We need the pressure that brings the density of Al3GaO6 (R3) to 4.85 g/cm³, within 0.01 g/cm³. Runs are made with PBEsol in VASP. The calculations cover 0, 4, 8 and 12 GPa. No other settings are available.

We begin at 0 GPa and get 4.63 g/cm³.

The value so far is too low. Since pressure raises the density, the next setting is 8 GPa. It gives 4.78 g/cm³.

A linear estimate puts the target near 11.7 GPa. The run at 12 GPa, the nearest available, gives 4.85 g/cm³.

The result is close enough to 4.85 g/cm³. The search ends here, after three runs.